Task: find the biaxial strain in the (0001) plane at which the mean nearest-neighbour distance of AlFeBi2O6 (R3) reached 2.013 Å, within 0.001 Å. Calculations were run with PBEsol in GPAW. We could run the calculations at -2, -1, 0, +1 and +2 %, and at no other settings.

The first run, at 0 %, gave 2.001 Å. So far the result was too low. It is known that stretching a crystal usually moves its atoms apart. On that basis +1 % was chosen next. It gave 2.007 Å. The last two results, joined by a straight line, put the target near +2.0 %. The next run was at +2 %, the closest available, and gave 2.013 Å. This result was close enough to the target of 2.013 Å, within the tolerance, and the search was finished.